Out of 9 crystals of space group Cm, we look for one with a density of 4.256 g/cm³, within 0.200 g/cm³, and compute the density one candidate at a time with MACE-MPA-0 in MACE 0.3.16.

The table gives the mean atomic mass of each candidate, which we know from the start:

| candidate | mean atomic mass (u) |
|---|---|
| SiGe2SnS5 | 50.3 |
| MgZn2GeO4 | 36.5 |
| Cu2HgSiTe3Se | 102.2 |
| Ta3Nb3AsP5 | 87.6 |
| Al4In2As3P3 | 54.6 |
| YScO3 | 36.4 |
| Si2GeSn | 61.9 |
| AlNiCu3 | 55.3 |
| W4MoC5 | 89.1 |

We lean on a trend from earlier results. In crystals of space group Cm, the ones with a higher mean atomic mass mostly show a higher density, and that tells us where to look. We start with Cu2HgSiTe3Se, and its density comes out at 6.136 g/cm³. That is too high, so we pick a crystal with a lower mean atomic mass: W4MoC5, at 89.1 u, which gives 14.445 g/cm³. Here W4MoC5 pulls us away from the target, contrary to what mean atomic mass suggests. So mean atomic mass is not all that matters, and we continue. Since we're above the target, we try YScO3, with its lower mean atomic mass of 36.4 u. It gives 4.332 g/cm³. That matches what we want, so this crystal is our answer.